Finding a suitable electron affinity among sheets that contain molybdenum

Which of 12 sheets that contain molybdenum has an electron affinity of 3.922 eV, to within 0.040 eV? We calculate the electron affinity for one candidate at a time, using r2SCAN+rVV10 in VASP 6.6.1. Earlier calculations provide the following values of the band gap for the candidates.

```json
[
  {"candidate": "MoSe2", "form": "single layer", "band gap (eV)": 1.6},
  {"candidate": "Hg2MoO4", "form": "2 layers", "band gap (eV)": 2.3},
  {"candidate": "CdMoTeO6", "form": "single layer", "band gap (eV)": 3.6},
  {"candidate": "WMoTe4", "form": "single layer", "band gap (eV)": 1.2},
  {"candidate": "MoO3", "form": "3 layers", "band gap (eV)": 2.3},
  {"candidate": "MoTe2", "form": "turned 180°, Te over a hollow", "band gap (eV)": 1.1},
  {"candidate": "Mo2SeS3", "form": "2 layers", "band gap (eV)": 1.4},
  {"candidate": "WMoSe4", "form": "single layer", "band gap (eV)": 1.6},
  {"candidate": "MoTe4Br", "form": "2 layers", "band gap (eV)": 1.2},
  {"candidate": "WMoTe3Se", "form": "2 layers", "band gap (eV)": 1.2},
  {"candidate": "ZnMoO4", "form": "single layer", "band gap (eV)": 3.3},
  {"candidate": "CoMoTeO6", "form": "single layer", "band gap (eV)": 1.7}
]
```

We can use earlier results for sheets that contain molybdenum here: those with a larger band gap mostly have a larger electron affinity, so this guides the choice. We start with Mo2SeS3, whose electron affinity comes out as 4.519 eV. That is too high, so we pick a crystal with a smaller band gap: MoTe2, whose band gap is 1.1 eV. It gives 3.941 eV. This lies within the tolerance, so we have found our crystal after two runs.